At which biaxial strain in the (0001) plane does the band gap of Rh2O3 (R-3c) come to 0.277 eV, to within 0.010 eV? Calculations with PBE in FLEUR are used to find out. Settings other than 0, +1, +2 and +3 % cannot be run.

The first run, at 0 %, gives 0.570 eV.

Run 1 was made at an extreme setting. Its result exceeds the target, which leaves the settings on one side as the only candidates. +1 % follows and yields 0.467 eV.

The linear estimate is +2.8 %. The next run is therefore at +3 %, and it gives 0.280 eV.

The deviation from the target is within the tolerance, which ends the search.